### Selecting among crystals of space group C2/m that contain molybdenum by density of states near the Fermi level

The candidates are 13 crystals of space group C2/m that contain molybdenum, and the target is a density of states near the Fermi level of 0.463 states/eV per atom, within 0.008 states/eV per atom. Calculations with r2SCAN in VASP treat them one at a time.

The following table collects the volume per atom of each candidate from earlier calculations.

```
candidate,volume per atom (Å³)
Ti2WMoC4,10.220
VMoSi4,12.991
W7Mo,15.712
Ta2VMoC4,10.457
TiMo7,15.650
TiAl6Mo,15.134
NbMo7,15.982
Ta3Mo4,16.576
ZrTi2MoGe4,17.828
W5Mo,15.930
ZrTi2Mo2N5,10.371
ZrTi2MoSi4,15.811
ZrTi2MoC4,10.873
```

Within crystals of space group C2/m that contain molybdenum, those with a larger volume per atom have mostly shown a higher density of states near the Fermi level in earlier results, and the selection follows this rule.

The first candidate is W5Mo, with a density of states near the Fermi level of 0.432 states/eV per atom. This is too low, so a crystal with a larger volume per atom is next: Ta3Mo4, with 16.576 Å³. It gives 0.461 states/eV per atom. This crystal meets the target of 0.463 states/eV per atom, so the search ends after two runs.